**The density of MgZnO2 (Pmma) as a function of biaxial strain in the (100) plane**

The question taken up next concerns MgZnO2 (Pmma): which biaxial strain in the (100) plane gives it a density of 4.42 g/cm³, to within 0.01 g/cm³? It is settled by calculations with PBE+D3(BJ) in VASP 6.6.1. Calculations are available at -2, -1, 0, +1 and +2 % and at no other settings.

We begin at 0 %, where the calculation yields 4.47 g/cm³. It is known that stretching a crystal usually lowers its density. Given a value that is too high, the search turns to +1 %, where the result is 4.42 g/cm³. The target of 4.42 g/cm³ is thereby met within the tolerance, after two runs in all.